PBE calculations in VASP 6.6.1 are run one candidate at a time to find which of 12 crystals of space group I4/mmm that contain tin has a density of 9.80 g/cm³, within 0.20 g/cm³.

Below, the known mean atomic mass is given for each candidate.

```json
[
  {"candidate": "SrMnSn2", "mean atomic mass (u)": 95.0},
  {"candidate": "Ge2SnSe3", "mean atomic mass (u)": 83.5},
  {"candidate": "Cd2SnSe3", "mean atomic mass (u)": 96.7},
  {"candidate": "Cd2SnS3", "mean atomic mass (u)": 73.3},
  {"candidate": "AuSn2", "mean atomic mass (u)": 144.8},
  {"candidate": "Cd2SnTe3", "mean atomic mass (u)": 121.1},
  {"candidate": "Ge4SnTe5", "mean atomic mass (u)": 104.7},
  {"candidate": "CuSn4", "mean atomic mass (u)": 107.7},
  {"candidate": "Ge4SnS5", "mean atomic mass (u)": 57.0},
  {"candidate": "Cs4CaSn2PbBr12", "mean atomic mass (u)": 98.8},
  {"candidate": "SnPb2O4", "mean atomic mass (u)": 85.3},
  {"candidate": "Ge2SnS3", "mean atomic mass (u)": 60.0}
]
```

Earlier results for crystals of space group I4/mmm that contain tin show that those with a higher mean atomic mass mostly have a higher density, and this guides the choice. Starting with Cs4CaSn2PbBr12, the density comes out as 4.00 g/cm³. Too low. Next comes AuSn2, whose mean atomic mass is higher at 144.8 u, and it gives 9.90 g/cm³. With the target of 9.80 g/cm³ met within the tolerance, this crystal is the one that was looked for.